Which of 11 crystals that contain tin has a band gap of 1.565 eV, within 0.070 eV? To answer this, the band gap was calculated one candidate at a time using LDA in CP2K. These calculations start from crystal structures which had been relaxed with PBE beforehand. Each candidate is listed below together with its mean atomic mass, which was known in advance.

| candidate | structure | mean atomic mass (u) |
|---|---|---|
| Si3Ge2SnC2 | Cm | 46.53 |
| Zr2SnC | P6_3/mmc | 78.29 |
| ZnSnO3 | C2/m | 46.42 |
| Cu2SnAsP | P4mm | 70.34 |
| TiSnO3 | R-3 | 42.91 |
| Si6SnC7 | R3m | 26.52 |
| Si7SnC8 | P3m1 | 25.71 |
| SnH | P4_2/mmc | 59.86 |
| Mn6SnBi | P-6m2 | 82.16 |
| SnSiO4 | Immm | 35.13 |
| TiSnPb2O6 | Pmm2 | 67.70 |

Since earlier results for crystals that contain tin show that a higher mean atomic mass generally comes with a smaller band gap, this was used as a guide in the search.

The search begins with Mn6SnBi, for which the calculation gives 0.000 eV.

The result is too low, which points to a lower mean atomic mass. The next candidate is therefore SnSiO4, with a mean atomic mass of 35.13 u, and it gives 1.670 eV.

The last two results give a straight line that reaches the target at a mean atomic mass of roughly 38.09 u, and TiSnO3, whose mean atomic mass of 42.91 u is nearest among those left, gives 1.540 eV.

That is within the tolerance, which identifies this crystal as the one being searched for.